Suppose we need Ni3Pd (Fm-3m) with a mean nearest-neighbour distance of 2.487 Å, within 0.003 Å. Which pressure achieves this? Calculations with MACE-MPA-0 in MACE 0.3.16 will tell. Calculations are available only at the following settings: 0, 2, 4 and 8 GPa.

A first calculation at 0 GPa returns 2.512 Å.

The value so far is too high. Because pressure usually brings the atoms closer together, the next setting should lie on the side this indicates, so we try 2 GPa. It gives 2.503 Å.

Next, a straight line through the two latest points suggests about 5.6 GPa. The nearest available choice, 4 GPa, yields 2.494 Å.

Moving further in the same direction, to 8 GPa, we obtain 2.478 Å.

Since 4 GPa and 8 GPa are neighbours and their results straddle 2.487 Å without either falling within the tolerance, no available setting fits. The best we can do is 4 GPa, at 2.494 Å. Drawing a straight line between the two results, the target is reached at about 5.8 GPa.